### Picking a candidate from crystals of space group R-3m with a given elastic constant C33

We have 12 crystals of space group R-3m and want the one whose elastic constant C33 is 629.3 GPa, give or take 10.0 GPa. Each candidate is calculated separately with SevenNet-0 in SevenNet.

The mean nearest-neighbour distance of every candidate is available from previous calculations, listed below.

| candidate | mean nearest-neighbour distance (Å) |
|---|---|
| CuPtO2 | 1.95 |
| TlAgO2 | 2.16 |
| Sc4InN5 | 2.26 |
| Mn3Fe2Co3 | 2.39 |
| Ge2SeS | 2.77 |
| Pb2SeS | 3.04 |
| CaSnS2 | 2.89 |
| Eu2SeO | 2.74 |
| Ga5Co2Ru3 | 2.52 |
| Cs2ClF | 3.22 |
| LaY4P5 | 2.86 |
| Fe3Co3S8 | 2.18 |

Looking at earlier results for crystals of space group R-3m, the ones with a larger mean nearest-neighbour distance mostly show a lower elastic constant C33, so the mean nearest-neighbour distance serves as a guide in the choice.

I started with Ga5Co2Ru3, which gives 273.2 GPa. The result is below the target, so I moved to a crystal with a smaller mean nearest-neighbour distance, namely CuPtO2 (1.95 Å). That gives 635.1 GPa. So this crystal is the one, found after two runs.